## The biaxial strain in the (0001) plane at which Al10Cu4Ru (R-3m) reaches a given density

This part of the data set asks at which biaxial strain in the (0001) plane the density of Al10Cu4Ru (R-3m) reaches 4.311 g/cm³, within 0.006 g/cm³. The answer comes from calculations with PBEsol in VASP. Within this data set, results can only be looked up at 0, +0.8, +1.6 and +2.4 %.

The first setting tried is +1.6 %, and the result is 4.268 g/cm³. The value so far is too low. Since stretching a crystal usually lowers its density, the next run uses +0.8 %, which gives 4.311 g/cm³. This meets the target of 4.311 g/cm³ within the tolerance. The search took two runs in total.